# Which strain along [001] under uniaxial stress gives Zn5TeSe2S2 (I-4m2) the right band gap

The question here is at which strain along [001] under uniaxial stress the band gap of Zn5TeSe2S2 (I-4m2) reaches 1.573 eV, within 0.010 eV. We'll answer it with SCAN calculations in VASP. Before any of this, the crystal structures were relaxed using PBEsol. Keep in mind that the choices are 0, +1, +2 and +3 %. We can't do a run at any other setting.

Starting at 0 %, we get 1.618 eV. Too high on the first try, and that was at the end of the range, so there is nothing further in that direction. We go to +1 %, which comes out at 1.570 eV.

So we're within the tolerance, and that ends the search. For the record, interpolation between the runs puts exactly 1.573 eV at about +0.94 %.